At what share of Cu replaced by Ag does Co3Cu3Sn2 (Pmm2) reach a density of 9.96 g/cm³, within 0.01 g/cm³? Calculations with PBEsol in VASP can answer that, as follows. Only the following settings can be run: 0, 33.3, 66.7 and 100 %.

The first run, at 0 %, gives 9.70 g/cm³. At an end of the range, the first value was too low. There is nothing further out to try, so the search steps inward to 33.3 %, where the value is 9.81 g/cm³. The linear estimate from the last two runs is about 79 %. The nearest setting I can use is 66.7 %, and it gives 9.94 g/cm³. The result moved toward the target but did not reach it. A run further along, at 100 %, gives 9.96 g/cm³. At 100 % the result, 9.96 g/cm³, is close enough to 9.96 g/cm³, so the search ends after four runs.